Locating a wanted electron affinity among films that contain oxygen

Calculations with PBE in Quantum ESPRESSO 7.5 are used to search 12 films that contain oxygen for one whose electron affinity comes to 3.5 eV, allowing a deviation of 0.1 eV, with one candidate calculated at a time.

For each of the candidates, the mean nearest-neighbour distance is known from previous calculations, as summarised in the table that follows.

| candidate | crystal structure | film | mean nearest-neighbour distance (Å) |
|---|---|---|---|
| LaGaO3(11-20) | R-3c | 8.4 Å | 2.04 |
| InGaZnO4(11-20) | R3m | 6.7 Å | 1.96 |
| ZrSO(001) | P2_13 | 8.6 Å | 2.17 |
| SrCuO2(001) | Cmcm | 4.0 Å | 1.99 |
| Sr2ZrHfO6(001) | P2_1/c | 11.7 Å | 2.12 |
| GeO2(0001) | P3_121 | 7.7 Å | 1.77 |
| Ba2YNbO6(110) | Fm-3m | 9.0 Å | 2.17 |
| LaYO3(010) | P2_1/m | 3.8 Å | 2.19 |
| Cu3AgO2(0001) | R-3m | 6.2 Å | 1.92 |
| ZnBeO2(110) | I-42d | 6.1 Å | 1.67 |
| TiO2(101) | rutile | 10.0 Å | 1.84 |
| CaSeO3(110) | Pnma | 5.2 Å | 1.82 |

Earlier results for films that contain oxygen show that those with a larger mean nearest-neighbour distance mostly have a smaller electron affinity, and this trend guides the choice of candidates. Starting with SrCuO2(001), the calculation gives an electron affinity of 3.8 eV. The result is too high, so a candidate with a larger mean nearest-neighbour distance is needed, and LaGaO3(11-20), at 2.04 Å, gives 3.5 eV. This crystal thus meets the target of 3.5 eV, which concludes the search.